Which of 10 crystals that contain strontium has a maximum zone-centre phonon frequency without LO shift of 165 cm⁻¹, within 9 cm⁻¹? To find out, the maximum zone-centre phonon frequency without LO shift is calculated with PET-MAD-S 1.6 in UPET, one candidate at a time.

For every candidate, the volume per atom is known from previous calculations, as the following table shows.

```
candidate	structure	volume per atom (Å³)
SrCdF4	R-3m	14.5
SrLi2Ta2S7	I4/mmm	20.1
SrHfS3	P3m1	23.5
SrCdF4	P4/nmm	14.5
SrIn3	Cu3Au type	27.9
Ba2SrS3	Immm	31.3
BaSrBrN	R3m	26.9
SrMg	CsCl type	37.5
SrIr2	cubic Laves	19.1
SrZrN2	R-3m	14.5
```

The choice is guided by a trend seen in earlier results for crystals that contain strontium: those with a larger volume per atom mostly have a lower maximum zone-centre phonon frequency without LO shift.

For SrHfS3, the first crystal tried, the result is 354 cm⁻¹.

The value lies above the target. A larger volume per atom is needed, and Ba2SrS3, with 31.3 Å³, gives 213 cm⁻¹.

Being too high, the result points towards a larger volume per atom, so SrMg is tried next. Its volume per atom is 37.5 Å³, and it yields 167 cm⁻¹.

This is within the tolerance of the target value, so this crystal is the answer.